**Adjustment of biaxial strain in the (0001) plane to reach the required minimum optical phonon frequency of ScAlN2 (P3m1)**

Calculations with PBEsol in VASP 6.6.1 were run to find the biaxial strain in the (0001) plane that brought the minimum optical phonon frequency of ScAlN2 (P3m1) to 197 cm⁻¹ within 2 cm⁻¹. Only the settings -1.2, 0, +1.2 and +2.4 % were available for runs.

At 0 %, the initial run yielded 207 cm⁻¹. This was too high. With only one run, the direction was not yet known, so a second run was made at −1.2 %. It gave 196 cm⁻¹. The tolerance was met, and the search ended here. The runs, interpolated, gave about −1.09 % as the setting for exactly 197 cm⁻¹.